## Selection of a crystal of prescribed change in volume per atom from sodium-doped crystals

Sequential PBEsol calculations in GPAW 26.7.0 are used to identify, among 13 sodium-doped crystals, a crystal with a change in volume per atom of -1.06 % within 0.10 %. For each candidate, the distance to the site's neighbours is available from earlier calculations and is given in the table below.

```
candidate	crystal structure	defect	mean distance to neighbours (Å)
K4HgP2	R-3m	Na-doped, cell of 28 atoms	3.55
CdAs2	I4_122	Na-doped, cell of 24 atoms	2.83
LiGaSe2	P-4m2	Na-doped, cell of 32 atoms	2.71
SrAl4	I4/mmm	Na-doped, cell of 25 atoms	3.46
LiTaS2	P6_3/mmc	Na-doped, cell of 32 atoms	2.63
SrB6	Pm-3m	Na-doped, cell of 56 atoms	3.06
RbKH2	P4/mmm	Na-doped, cell of 32 atoms	2.71
Li2S	antifluorite	Na-doped, cell of 48 atoms	2.61
BaSrAlGa3	P3m1	Na-doped, cell of 24 atoms	3.43
K3LiGe4	Pnma	Na-doped, cell of 32 atoms	3.78
CaCl2	Pnnm	Na-doped, cell of 24 atoms	2.76
CaB6	Pm-3m	Na-doped, cell of 28 atoms	3.04
In	bcc	Na-doped, cell of 32 atoms	3.29
```

Earlier results for sodium-doped crystals show that a larger distance to the site's neighbours mostly accompanies a smaller change in volume per atom. This trend guides the choice of candidates.

The first calculation, for Na-doped K4HgP2, yields -1.51 %. The last value lies below the target. Moving to a smaller distance to the site's neighbours, Na-doped BaSrAlGa3 (3.43 Å) is calculated, and -1.02 % is obtained. This crystal is therefore identified as the one sought, and no further candidates are examined.